We look for a crystal among 12 crystals of space group Fd-3m whose longitudinal speed of sound is 5.65 km/s, within 0.20 km/s. The longitudinal speed of sound is calculated with PBE, using VASP, for one candidate after the other.

Here are the candidates with their mean atomic mass, which is known in advance.

| candidate | mean atomic mass (u) |
|---|---|
| SnS2 | 60.94 |
| Ta2Zn2O7 | 54.97 |
| Ge3N4 | 39.13 |
| Sc2Ti2O7 | 27.06 |
| SnSe2 | 92.22 |
| V2Pb2O7 | 57.12 |
| Sr2Ta2O7 | 59.01 |
| Si3N4 | 20.04 |
| Ba2Ta2O7 | 68.05 |
| Sn3N4 | 58.88 |
| TiO2 | 26.62 |
| AgPO3 | 37.37 |

Among crystals of space group Fd-3m, earlier results suggest that the longitudinal speed of sound is mostly lower when the mean atomic mass is higher. The search makes use of this trend. We begin with AgPO3. Its longitudinal speed of sound comes out as 7.08 km/s. Since the result is above the target, we look for a higher mean atomic mass. Ta2Zn2O7, at 54.97 u, gives 5.73 km/s. With a result this close to 5.65 km/s, this crystal is the answer, found after two runs.